# A crystal with a set elastic constant C11 among crystals of space group R3m

Search among 10 crystals of space group R3m for an elastic constant C11 of 56.5 GPa within 1.0 GPa, calculating one candidate at a time with RPBE in SIESTA.

The table gives the volume per atom of each candidate, taken from earlier calculations.

```
candidate     volume per atom (Å³)
Cd2TeS                      32.417
MgZnSeS                     24.416
ZnHgSeS                     25.892
MgHgTeSe                    33.857
MgSnAs2                     30.207
Mg2TeS                      29.845
Li3GaIn                     18.130
ZnCdSeS                     25.602
Mg2Zn3Cd2Se7                27.328
CsLaNF                      24.167
```

In earlier results for crystals of space group R3m, the elastic constant C11 is mostly lower when the volume per atom is larger. This is used to pick candidates.

Start with MgSnAs2. Its elastic constant C11 is 71.6 GPa. This is too high, so a crystal with a larger volume per atom is taken next: MgHgTeSe, whose volume per atom is 33.857 Å³. It gives 57.2 GPa. This crystal meets the target of 56.5 GPa within tolerance. Search ends.